**Target lattice parameter a for CdCu2SnO4 (P-3m1): search over pressure**

The search looks for the pressure that brings the lattice parameter a of CdCu2SnO4 (P-3m1) to 3.2843 Å within 0.0100 Å, using PBEsol calculations in VASP. The available settings are 0, 4, 8 and 16 GPa. Runs at other settings are not possible.

A first run at 0 GPa yields 3.4111 Å. The value is too high, and pressure usually shortens the lattice parameters. The next setting is therefore 8 GPa, with a result of 3.2884 Å. With this result inside the tolerance, the search for 3.2843 Å is complete.